Search of crystals of space group I4/mmm for a given effective hole mass

Goal: among 10 crystals of space group I4/mmm, find one with an effective hole mass of 1.15 mₑ, within 0.06 mₑ. Effective hole mass is calculated one candidate at a time with PBEsol in Quantum ESPRESSO.

For each candidate, minimum direct gap is already known from earlier calculations:

| candidate | minimum direct gap (eV) |
|---|---|
| Sc2SeO2 | 2.02 |
| Li2CN2 | 3.65 |
| BaLi2Ta2O7 | 2.55 |
| YSc2GaN4 | 0.43 |
| Li2GeN2 | 2.14 |
| K2SrNb2O7 | 1.93 |
| Li2Ta2PbO7 | 2.81 |
| Rb3Ca2Cl7 | 5.09 |
| La2ZnO4 | 2.60 |
| Y2InN3 | 0.70 |

The choice follows a trend seen before in crystals of space group I4/mmm. A larger minimum direct gap there mostly means a larger effective hole mass. The first crystal calculated is La2ZnO4, with an effective hole mass of 0.68 mₑ. This lies below the target. A crystal with a larger minimum direct gap is tried next: Li2CN2, at 3.65 eV. The result is 1.11 mₑ. Target met. This crystal ends the search after two runs.